The question addressed here is which of 15 crystals of space group Cm reaches a minimum direct gap of 3.3 eV, allowing a deviation of 0.2 eV. Candidates were calculated singly with r2SCAN in GPAW.

The following table lists the formation energy of each candidate, taken from earlier calculations.

| candidate | formation energy (eV/atom) |
|---|---|
| B4AsN3 | -0.37 |
| Al4In2P5N | -0.54 |
| GeAs2Te2S2 | -0.01 |
| Sc2TiGeO7 | -3.16 |
| Al3InO6 | -2.76 |
| AlInTlAs3 | -0.32 |
| Zn2Cd3HgS6 | -0.76 |
| ZnCd3S4 | -0.86 |
| ZrHfTi2O8 | -3.48 |
| Y2AlIn3N6 | -0.74 |
| Sc2GeSnO7 | -2.69 |
| B6AsP5 | -0.41 |
| CaMg2CdSe4 | -1.40 |
| In2SiGeO7 | -2.14 |
| ZnGaCuSe3 | -0.66 |

For crystals of space group Cm, earlier results indicate that the minimum direct gap is mostly smaller where the formation energy is higher. The choice of candidates follows this tendency. For ZnCd3S4, the first candidate, the calculated minimum direct gap is 1.7 eV. To raise the result, a candidate with a lower formation energy is needed. In2SiGeO7, at -2.14 eV/atom, gives 3.2 eV. Since the value is within the tolerance, this crystal is identified as the one sought, and no further candidates need to be examined.